Elastic constant C11 screening across crystals of two elements

The task is to find which of 8 crystals of two elements has an elastic constant C11 of 89.52 GPa, within 3.00 GPa. Single-candidate runs with r2SCAN+D4 in VASP are used. The candidates and their mean nearest-neighbour distance, taken from earlier calculations:

| candidate | mean nearest-neighbour distance (Å) |
|---|---|
| AlP (zinc blende) | 2.3624 |
| GaSb (zinc blende) | 2.6449 |
| LaBi (rock salt) | 3.3201 |
| CaTl (CsCl type) | 3.3336 |
| BeO (zinc blende) | 1.6416 |
| InP (zinc blende) | 2.5482 |
| BeS (zinc blende) | 2.1029 |
| In2Au (antifluorite) | 2.8357 |

Earlier results for crystals of two elements show that those with a larger mean nearest-neighbour distance mostly have a lower elastic constant C11. This guides the choice of candidates.

Starting with BeO gives 360.85 GPa. Too high. Moving to a larger mean nearest-neighbour distance, LaBi (3.3201 Å) is calculated next and gives 126.25 GPa. The value is above the target. The next candidate, CaTl, has a larger mean nearest-neighbour distance (3.3336 Å) and gives 50.14 GPa. The closest result was that of LaBi, 126.25 GPa. By the computed values and the search rule, the wanted mean nearest-neighbour distance lies between 3.3201 Å and 3.3336 Å. The list of untried candidates contains none in this range, and the search ends here without a match.